### Finding the strain along [11-20] under uniaxial stress that gives FeNi (R-3m) a set density

We want the strain along [11-20] under uniaxial stress at which the density of FeNi (R-3m) reaches 8.868 g/cm³, within 0.007 g/cm³. PBEsol calculations in VASP 6.6.1 answer this. We restrict the search to the settings we can compute, which are -2, -1, 0, +1 and +2 %.

We start at −2 %. The result is 8.927 g/cm³. Our current result is too high. Because stretching a crystal usually lowers its density, we choose −1 % next. That run gives 8.888 g/cm³.

The direction is right, the step too short. At 0 % the result is 8.855 g/cm³. Two neighbouring settings, −1 % and 0 %, enclose the target of 8.868 g/cm³. Still, both results miss the tolerance, and no setting lies between them. We take 0 % as the closest, at 8.855 g/cm³. The straight-line estimate for the target is about −0.4 %.

Here are all the runs in order.

```
strain (%)  density (g/cm³)
−2                    8.927
−1                    8.888
0                     8.855
```